## Finding the biaxial strain in the (001) plane that gives TaW7 (C2/m) the volume per atom we want

Our task is to find the biaxial strain in the (001) plane at which TaW7 (C2/m) has a volume per atom of 15.88 Å³, within 0.02 Å³. We shall do this by running PET-MAD-S 1.6 calculations in UPET. You cannot pick any setting you like, though. A run can be carried out at -2.25, -1.5, -0.75 and 0 % only.

A first run at -2.25 % returns 15.75 Å³. So far the value is too low. Since stretching a crystal usually gives it more volume, the next setting to try is -0.75 %, which gives 16.02 Å³.

If we draw a straight line through the last two results, it meets the target at roughly -1.53 %. We therefore run at -1.5 %, the closest available setting, and get 15.89 Å³. That is close enough to the target of 15.88 Å³, and we can stop.